At which biaxial strain in its plane does the minimum direct gap of GaTe (single layer) come to 0.958 eV, within 0.050 eV? The search answers this with PBEsol calculations in GPAW 26.7.0. Calculations are available only at 0, +1.5, +3 and +6 %.

The first run is at +3 %. It gives 1.363 eV. This is above the target. A second point is needed to see the trend. At +6 % the value is 0.932 eV. The tolerance is met. The search took two runs in total.